The mean nearest-neighbour distance of Sn (diamond) depends on the biaxial strain in the (001) plane. We look for the biaxial strain in the (001) plane that gives 2.8194 Å, within 0.0008 Å. For this we run PET-OMAD-S calculations in UPET. The runs are limited to -1, -0.5, 0, +0.5 and +1 %.

We begin with +1 %. This gives 2.8351 Å.

The result so far is too high. We know that stretching a crystal usually moves its atoms apart. So the next run uses +0.5 %. It gives 2.8311 Å.

A linear estimate from the last two runs points to about -0.96 %. We take the nearest setting, -1 %. The result is 2.8188 Å.

This result matches 2.8194 Å within the tolerance. So the search is complete.